### A target band gap among crystals that contain boron

The aim is to find, among 10 crystals that contain boron, a crystal whose band gap is 0.932 eV within 0.050 eV. Each candidate is calculated in turn with WC in PySCF. Geometries come from a prior relaxation with r2SCAN.

The known mean atomic masses of the candidates are listed below.

| candidate | structure | mean atomic mass (u) |
|---|---|---|
| AlBSb2 | R3m | 70.33 |
| BP | zinc blende | 20.89 |
| B2SbAs | Cm | 54.58 |
| B2AsP | Cm | 31.88 |
| TaNbB2 | P4/mmm | 73.87 |
| TaB | rock salt | 95.88 |
| BN | zinc blende | 12.41 |
| Ta3NbB4 | Pm-3m | 84.87 |
| OsB2 | Pmmn | 70.62 |
| Al2BAsP2 | P3m1 | 33.61 |

Within crystals that contain boron, mean atomic mass and band gap mostly move in opposite directions in earlier results, with a higher mean atomic mass giving a smaller band gap. This guides which candidate comes next.

1. The first candidate is BP, and its band gap comes out as 1.187 eV.
2. That is too high, so a crystal with a higher mean atomic mass comes next: B2AsP, with 31.88 u. It gives 0.961 eV.

It is therefore the crystal that was sought, and no further candidates need checking.